## Searching crystals of space group P3m1 for a given elastic constant C12

This section looks for one among 11 crystals of space group P3m1 with an elastic constant C12 of 143.16 GPa, within 5.00 GPa. Candidates are calculated one at a time with SevenNet-0 in SevenNet. For each candidate, the volume per atom is already known from earlier calculations. The following table gives these values.

```
candidate   volume per atom (Å³)
GaIn2Sb2As                32.051
YAl4BN6                   10.951
Al2Ga4AsN5                13.090
Al3Sb2As                  27.832
Cu2AgRu                   14.040
TaWMoAs3                  16.849
AlIn2SbAs2                29.609
Y3AlIn2N6                 16.490
Al4GaInN6                 11.686
Si5Ge6C                   20.308
In3TlSb4                  37.205
```

Earlier results for crystals of space group P3m1 show that those with a larger volume per atom mostly have a lower elastic constant C12. This guides the choice.

The search begins with GaIn2Sb2As, which gives 29.67 GPa. The result is too low. The next candidate is TaWMoAs3, with a smaller volume per atom of 16.849 Å³. It gives 143.62 GPa. This is the crystal that was looked for. The search ends here.